Finding the pressure at which TiNbPb2O6 (P4/mmm) reaches a target lattice parameter a

For TiNbPb2O6 (P4/mmm), which pressure brings the lattice parameter a to 4.005 Å? We accept a result within 0.003 Å. Calculations are done with rev-vdW-DF2, using CP2K 2026.2. The available settings are 0, 2.5, 5 and 10 GPa. No other values can be run.

At 0 GPa, the first run gives 4.039 Å.
We try 2.5 GPa next, because the value is too high and pressure usually shortens the lattice parameters. The run gives 4.020 Å.
From the last two runs, a linear estimate gives about 4.5 GPa. The closest setting we can use is 5 GPa. This gives 4.003 Å.
The result lies within the tolerance, so the search is over.

The table sums up the runs. The rows follow the order of calculation.

<table>
<tr><th>pressure (GPa)</th><th>a (Å)</th></tr>
<tr><td>0</td><td>4.039</td></tr>
<tr><td>2.5</td><td>4.020</td></tr>
<tr><td>5</td><td>4.003</td></tr>
</table>